The aim of this series is to determine at which biaxial strain in the (001) plane the mean nearest-neighbour distance of Ti4Nb2C3N3 (Pm) reaches 2.1730 Å, within 0.0010 Å. Calculations with SevenNet-l3i5 in SevenNet 0.13.0 are used to answer this. Runs are possible at -0.8, 0, +0.8 and +1.6 % and at no other settings.

The initial run was made at -0.8 % and produced 2.1538 Å. Because stretching a crystal usually moves its atoms apart, a value that is too low indicates which side of the range to pursue. The run at 0 % was chosen on that basis and yields 2.1604 Å. On a straight-line estimate through the last two results, the target lies at about +1.53 %. The next run was therefore made at +1.6 %, the nearest possible setting, and gave 2.1735 Å. This value agrees with the target of 2.1730 Å within the tolerance, and the search ends here.